The search covers 15 crystals of two elements. The target is a volume per atom of 9.3 Å³ with a tolerance of 0.8 Å³, and each candidate is calculated singly with PBEsol in VASP 6.6.1.

The candidates and their known mean atomic masses are listed below.

```
candidate    structure  mean atomic mass (u)
TaSi            P4/mmm                104.52
FePt            P4/mmm                125.46
TlCl         rock salt                119.91
Al3Cu            P-4m2                 36.12
CaSi2             R-3m                 32.08
NaLu            P4/mmm                 98.98
TlS          rock salt                118.22
B6As              R-3m                 19.97
PtSe2         fluorite                117.67
Si3N4            P-43m                 20.04
Zr3O            P6_322                 72.42
TiSe       zinc blende                 63.42
SrO        zinc blende                 51.81
CsRe       zinc blende                159.56
NaTl             Fd-3m                113.69
```

Among crystals of two elements, the mean atomic mass and the volume per atom mostly rise together, according to earlier results. The search uses this relation.

The search starts with Zr3O, which gives 17.4 Å³.

The result is above the target. Moving to a lower mean atomic mass leads to B6As, whose mean atomic mass is 19.97 u. The calculation gives 9.2 Å³.

This is the crystal that was looked for. No further candidate needs to be examined.